We sought the pressure at which the lattice parameter a of Y2PTe2S (P-3m1) reaches 3.8260 Å, within 0.0090 Å, using PBE calculations in VASP 6.6.1. The calculations are limited to 0, 2, 4 and 8 GPa.

At 0 GPa, the first calculation gave 3.9216 Å. So far the result is too high. It is known that pressure usually shortens the lattice parameters. The search therefore moves to 2 GPa. There the value is 3.8698 Å. A linear estimate from the last two runs places the target near 3.7 GPa. We used the nearest available setting, 4 GPa, and obtained 3.8241 Å. This meets the tolerance. In total, the search required three runs.